**Band gap among single layers**

Among 11 single layers, find one with a band gap of 3.52 eV to within 0.10 eV. Each candidate needs its own r2SCAN+SOC calculation in the unnamed code.

Earlier calculations give the mean nearest-neighbour distance of each candidate. They are listed below.

| candidate | mean nearest-neighbour distance (Å) |
|---|---|
| TiTe2 | 2.78 |
| TiS2 | 2.42 |
| NbSnS4 | 2.51 |
| SiF4 | 1.66 |
| ReMoS4 | 2.38 |
| WMoTe4 | 2.73 |
| TaSeS | 2.51 |
| PbF4 | 2.03 |
| TaRhS4 | 2.38 |
| TiSe2 | 2.56 |
| MoO2 | 2.03 |

We use a rule from earlier results for single layers. A larger mean nearest-neighbour distance usually comes with a smaller band gap. This guides the choice. Start with NbSnS4. The calculated band gap is 0.00 eV. The value falls short. We choose PbF4 next, since its mean nearest-neighbour distance, 2.03 Å, is smaller. It gives 3.52 eV. That is the crystal we wanted. It took two runs.